Among 12 lead-doped crystals, I searched for one with a change in volume per atom of 4.390 %, within 0.200 %. The calculations used PBE in Quantum ESPRESSO 7.5, one candidate per run.

I looked up the distance to the site's neighbours for each candidate in earlier calculations. The table below lists them.

| candidate | crystal structure | defect | mean distance to neighbours (Å) |
|---|---|---|---|
| TaNbCN | Pmm2 | Pb-doped, cell of 32 atoms | 2.5298 |
| InAgS2 | I-42d | Pb-doped, cell of 32 atoms | 2.8460 |
| CaPd2Ge2 | I4/mmm | Pb-doped, cell of 25 atoms | 2.8135 |
| Cu5Ag3O4 | P2/m | Pb-doped, cell of 24 atoms | 2.4425 |
| GaMo3 | Pm-3n | Pb-doped, cell of 32 atoms | 2.8602 |
| TiAs | P6_3/mmc | Pb-doped, cell of 32 atoms | 2.8289 |
| MnO2 | P4_2nm | Pb-doped, cell of 36 atoms | 2.1095 |
| GaInCu2O4 | P-3m1 | Pb-doped, cell of 32 atoms | 2.3350 |
| Ru5Mo3 | Pmm2 | Pb-doped, +3% biaxial strain in the (001) plane, cell of 32 atoms | 2.8778 |
| MnPtSb | half-Heusler | Pb-doped, cell of 24 atoms | 2.7721 |
| Li2HfWO6 | R3 | Pb-doped, cell of 40 atoms | 2.3637 |
| Y2Sc3In2N7 | Imm2 | Pb-doped, cell of 28 atoms | 2.4948 |

I went by a trend seen in earlier results for lead-doped crystals. Those with a larger distance to the site's neighbours mostly have a smaller change in volume per atom.

I started with Pb-doped MnPtSb, which gives 0.570 %. The result is below the target. I moved to a crystal with a smaller distance to the site's neighbours, Pb-doped MnO2 with 2.1095 Å. It comes out at 4.375 %. This is the one. The search among the crystals stops here.